**Searching over share of Pt replaced by Pd for a target density in SrPt5 (P6/mmm)**

Here we search for one setting. What share of Pt replaced by Pd brings the density of SrPt5 (P6/mmm) to 14.880 g/cm³? We accept any result within 0.300 g/cm³. The runs use VASP with PBEsol. We can only run the calculation at a fixed set of settings. These are 0, 20, 60, 80 and 100 %.

Run one, at 60 %, gives 12.193 g/cm³. That is too low. One run does not tell us which way to go. So we make a second run, at 20 %. It gives 14.816 g/cm³. This is close enough to the target of 14.880 g/cm³. We stop here.